# Matching a required electron affinity within films that contain gallium

The question is which of 12 films that contain gallium has an electron affinity of 3.9 eV, within 0.1 eV. I calculate the electron affinity with PBEsol in VASP, one candidate at a time. I collected the band gap of the candidates from earlier calculations in the following table.

```json
[
  {"candidate": "GaInAsN(11-20)", "crystal structure": "P3m1", "film": "5.6 Å", "band gap (eV)": 0.46},
  {"candidate": "GaCuS2(110)", "crystal structure": "I-42d", "film": "3.8 Å", "band gap (eV)": 2.24},
  {"candidate": "GaAgTe2(110)", "crystal structure": "I-42d", "film": "11.1 Å", "band gap (eV)": 1.23},
  {"candidate": "Ga4InAs2P3(010)", "crystal structure": "Cm", "film": "7.9 Å", "band gap (eV)": 1.05},
  {"candidate": "Ga3In2SbAs4(010)", "crystal structure": "Cm", "film": "4.2 Å", "band gap (eV)": 1.39},
  {"candidate": "GaAgTeSe(11-20)", "crystal structure": "P3m1", "film": "9.6 Å", "band gap (eV)": 0.79},
  {"candidate": "AlGa3InAs5(010)", "crystal structure": "Imm2", "film": "8.1 Å", "band gap (eV)": 0.86},
  {"candidate": "GaAs(11-20)", "crystal structure": "wurtzite", "film": "12.0 Å", "band gap (eV)": 1.08},
  {"candidate": "Ga4InAs5(11-20)", "crystal structure": "R3m", "film": "4.1 Å", "band gap (eV)": 1.51},
  {"candidate": "Sc2AlGa3N6(10-10)", "crystal structure": "P31m", "film": "9.9 Å", "band gap (eV)": 2.00},
  {"candidate": "Al2Ga3Sb4As(100)", "crystal structure": "Imm2", "film": "8.6 Å", "band gap (eV)": 0.47},
  {"candidate": "GaInO3(100)", "crystal structure": "C2/m", "film": "6.4 Å", "band gap (eV)": 1.97}
]
```

Earlier results for films that contain gallium show that those with a larger band gap mostly have a smaller electron affinity. This relation guides the choice among the candidates. The first calculation, for Ga4InAs5(11-20), gives an electron affinity of 3.7 eV. That is too low, so the next candidate should have a smaller band gap. I chose Ga3In2SbAs4(010), whose band gap is 1.39 eV. It gives 3.7 eV. Below the target, so next comes GaAgTe2(110), whose band gap is smaller at 1.23 eV. It gives 4.0 eV. That is within tolerance of the target, so this is the crystal the search was for.